To find the biaxial strain in its plane at which Bi2Te3 (single layer) has an ionisation energy of 5.462 eV (within 0.008 eV), calculations were run with PBE+D3(BJ) using CP2K 2026.2. Within this data set, results can only be looked up at -1, 0, +1 and +2 %.

Starting at 0 %, the calculation gives 5.408 eV. The result lies below the target. To learn which way to go, a second run is made at +2 %, giving 5.521 eV. Following a straight line through the two most recent runs, the target would be met at roughly +1.0 %. At +1 %, the nearest setting, the result is 5.461 eV. The result is within the tolerance, so the search stops here.

The following table gives each of these runs in turn, in the same order as they were carried out.

```
strain (%)  ionisation energy (eV)
0                            5.408
2                            5.521
1                            5.461
```